This entry tracks a search over thickness of a film with (010) faces for Zn2CdO3 (Imm2). The target is a band gap of 0.491 eV within 0.040 eV, and each run uses PBE in GPAW 26.7.0. Only 5.1, 10.2, 15.3 and 20.4 Å are available as settings for the runs.

Run 1, at 5.1 Å, comes out at 1.270 eV. With the starting run at the edge of the range and its value too high, all remaining candidates lie on one side. Result for 15.3 Å: 0.609 eV. That step went the right way but not far enough, so the next run goes further, to 20.4 Å. It gives 0.501 eV. Close enough to 0.491 eV. Done after three runs.